Which biaxial strain in the (100) plane gives TaBiSe4 (Cm) a mean nearest-neighbour distance of 2.626 Å, within 0.001 Å? Runs with PBE+D3(BJ) in GPAW 26.7.0 settle the question. Calculations are available only at the following settings: -1, 0, +1 and +2 %.

The first run, at +2 %, gives 2.633 Å. The value so far is too high. Since stretching a crystal usually moves its atoms apart, the next run uses 0 %, which gives 2.626 Å. That meets the target: at 0 % the value is 2.626 Å, after two runs.